**Matching a required surface energy among films that contain indium**

The search is for a crystal among 11 films that contain indium whose surface energy is 1.166 J/m², within 0.040 J/m². Candidates are calculated one at a time with r2SCAN in VASP.

Earlier calculations give the mean nearest-neighbour distance of each candidate, as listed below.

```
candidate	crystal structure	film	mean nearest-neighbour distance (Å)
InI(010)	Cmcm	18.6 Å	3.21
GaIn2SbAs2(100)	Imm2	6.5 Å	2.55
Sc3InN4(100)	I4/mmm	6.8 Å	2.22
ScInAu2(110)	Heusler	4.7 Å	2.83
Al2InPN2(11-20)	P3m1	6.9 Å	1.96
AlInAs2(11-20)	P3m1	4.1 Å	2.45
In2Au(110)	antifluorite	11.6 Å	2.83
AlInAsP(100)	Pmn2_1	4.1 Å	2.38
GaInN2(11-20)	R-3m	4.7 Å	2.14
InAg3(10-10)	P-3m1	5.2 Å	2.82
ZnInAgTe3(010)	Cm	6.7 Å	2.66
```

Earlier results for films that contain indium show that those with a larger mean nearest-neighbour distance mostly have a lower surface energy. This relation guides the choice among the candidates.

1. The calculation for the first candidate, AlInAsP(100), yields 0.633 J/m².
2. Too low a result calls for a smaller mean nearest-neighbour distance. The choice falls on GaInN2(11-20), whose mean nearest-neighbour distance is 2.14 Å, and it gives 1.938 J/m².
3. The last two results, joined by a straight line, point to a mean nearest-neighbour distance of about 2.28 Å. The next candidate is Sc3InN4(100), whose mean nearest-neighbour distance of 2.22 Å comes closest, and it gives 1.228 J/m².

Taken together, the results and the rule that guided the search place the wanted crystal at a mean nearest-neighbour distance between 2.22 Å and 2.38 Å. None of the candidates not yet computed falls in this interval, so the search ends without a match. The closest result is that of Sc3InN4(100), at 1.228 J/m².